Question: at which share of F replaced by Cl does the density of CsPbF3 (Amm2) reach 4.535 g/cm³, within 0.070 g/cm³? Answered by calculations with PET-MAD-S 1.6 in UPET. The calculations can be done at 0, 66.7, 83.3 and 100 % and at no other settings.

Initial setting 0 %. Result: 5.916 g/cm³. The starting setting was the end of the available range, and its value was too high. The search can move in one direction only. Next: 66.7 %, giving 4.581 g/cm³. The target was 4.535 g/cm³, and this result is within tolerance. Done.